This section describes a search among 9 crystals that contain selenium for a mean nearest-neighbour distance of 2.43 Å, allowing 0.02 Å. Candidates are calculated one at a time with r2SCAN+rVV10 in VASP. For every candidate we already know the mean atomic mass, as given in the following table.

| candidate | structure | mean atomic mass (u) |
|---|---|---|
| ZrHfSe4 | P2/m | 97.60 |
| GePb3Se4 | C2/m | 126.26 |
| La2Se3 | R-3m | 102.95 |
| ZnCdSeS | Pmm2 | 72.21 |
| Ge2Bi4Te5Se3 | R3m | 132.58 |
| RuSe2 | CdI2 type | 86.34 |
| GaIn3Se2S2 | P3m1 | 79.53 |
| HfWSe2S2 | P3m1 | 97.40 |
| ZnSe | wurtzite | 72.18 |

The search is guided by a trend seen in earlier results for crystals that contain selenium, namely that those with a higher mean atomic mass mostly also have a larger mean nearest-neighbour distance.

The search opens with La2Se3, which gives 2.95 Å. Since the value is too high, we choose ZnSe, which has a lower mean atomic mass of 72.18 u. The calculation yields 2.44 Å. With this value inside the tolerance, the search is complete after two runs, and this crystal is the one sought.